Question: at which share of Co replaced by Ni does the volume per atom of Fe3Co5 (Amm2) reach 10.63 Å³, within 0.01 Å³? Calculations with PET-OMat-S in UPET are used to find out. Calculations are limited to 0, 20, 60, 80 and 100 %.

Run 1, at 100 %, yields 10.53 Å³. With the first run at the end of the range and the result too low, the search can only go one way. 80 % comes next and gives 10.58 Å³. Drawing a straight line through the two latest results points to roughly 60 %. At 60 %, the nearest setting, the value is 10.63 Å³. That is within the tolerance of the target, so the search stops here.